### Search over biaxial strain in the (001) plane for the density of ScAl2GaP4 (P4/mmm)

ScAl2GaP4 (P4/mmm), density. Want 3.51 g/cm³, within 0.01 g/cm³. Will scan biaxial strain in the (001) plane. GFN1-xTB calculations in tblite. Settings are limited to 0, +1, +2 and +3 %. Other values cannot be run.

Initial setting 0 %. Got 3.56 g/cm³.

So far the value is too high. We know that stretching a crystal usually lowers its density. That points to +1 %, which gives 3.51 g/cm³.

Close enough to 3.51 g/cm³. Search done after two runs.